Crystals of space group Immm screened for a prescribed formation energy

Among 12 crystals of space group Immm, the one with a formation energy of -0.444 eV/atom, within 0.080 eV/atom, is sought. The formation energy is calculated with PBE in VASP 6.6.1 for one candidate at a time.

The mean nearest-neighbour distance of each candidate, known from earlier calculations, is listed below.

| candidate | mean nearest-neighbour distance (Å) |
|---|---|
| Ti3CN2 | 2.13 |
| ZrTa2C3 | 2.25 |
| YSc2Al2N5 | 2.15 |
| HfGe3O8 | 1.93 |
| Ge5SeS4 | 2.72 |
| Cs2HfAsP | 2.97 |
| HfSiSn2O8 | 1.93 |
| Zn5SeS4 | 2.53 |
| ZrNb2O6 | 2.17 |
| Ta3W2C5 | 2.21 |
| Ti4NbN5 | 2.13 |
| Ta2AlGe | 2.71 |

For crystals of space group Immm, it is known from earlier results that a larger mean nearest-neighbour distance is mostly accompanied by a higher formation energy. This trend is used to select the next candidate.

1. A first calculation is made for Ti4NbN5, yielding -1.594 eV/atom.
2. A larger mean nearest-neighbour distance is sought in the next candidate because the last result lies below the target. This leads to Ta2AlGe, with 2.71 Å, which gives -0.131 eV/atom.
3. From the last two results, a linear estimate points to a mean nearest-neighbour distance of roughly 2.59 Å. Among those left, Zn5SeS4 is closest with 2.53 Å. It returns -0.462 eV/atom.

The search ends here, since this crystal reaches the target of -0.444 eV/atom within the tolerance after three runs.